### Finding the biaxial strain in the (001) plane that gives Al3SbAs2 (Cm) a wanted volume per atom

Our aim is to tune the biaxial strain in the (001) plane until the volume per atom of Al3SbAs2 (Cm) equals 25.1 Å³ within 0.1 Å³, with every step computed using PBEsol in VASP. A run is possible at each of 0, +1, +2 and +3 %, and these are the only settings we can use.

We begin at 0 %, where the calculation yields 24.9 Å³.

The result up to this point is too low. It is known that stretching a crystal usually gives it more volume, so the setting has to be shifted accordingly, and with +2 % the calculation gives 25.5 Å³.

If the last two results are joined by a straight line, the target falls at about +0.7 %. The closest setting on offer is +1 %, which gives 25.2 Å³.

This meets the target of 25.1 Å³ within the tolerance, and so the search is finished.

For reference, every run discussed so far is collected in the following table, in the order in which it was carried out.

```
strain (%),volume per atom (Å³)
0,24.9
2,25.5
1,25.2
```